# Share of O replaced by S and the mean nearest-neighbour distance of WMoO4 (single layer)

At which share of O replaced by S does the mean nearest-neighbour distance of WMoO4 (single layer) reach 2.13 Å, within 0.02 Å? Calculations with PBEsol+U in VASP 6.6.1 answer this. We can compute results at 0, 25, 50, 75 and 100 %, and at no other setting.

First, a run at 100 %. It gives 2.40 Å. The search started from an extreme setting. That run gave a value that was too high. All remaining settings therefore lie on one side. The next choice was 75 %, which gave 2.23 Å. By a linear estimate from the last two runs, the target lies near 60 %. The closest setting is 50 %. Its result is 2.14 Å. This meets the target of 2.13 Å within the tolerance. The search ends after three runs.